Biaxial strain in the (001) plane needed to reach a target density of states near the Fermi level in NbVO4 (Cmmm)

We look for the biaxial strain in the (001) plane at which the density of states near the Fermi level of NbVO4 (Cmmm) equals 0.52 states/eV per atom, allowing a tolerance of 0.01 states/eV per atom. The answer comes from calculations with PBEsol in VASP 6.6.1. For this question, results exist at -1.6, -0.8, 0, +0.8 and +1.6 % only.

The search starts at 0 %, and the value there is 0.56 states/eV per atom. That lies too high. To learn which way the value moves, a second run is made at −0.8 %. It gives 0.61 states/eV per atom. From the last two runs, a linear estimate places the target at roughly +0.64 %. The next run is at +0.8 %, the closest available setting, and yields 0.54 states/eV per atom. The last two results, joined by a straight line, reach the target at about +1.26 %. Taking the nearest available setting, +1.6 %, gives 0.52 states/eV per atom. This meets the target within the tolerance, and the search stops after four runs.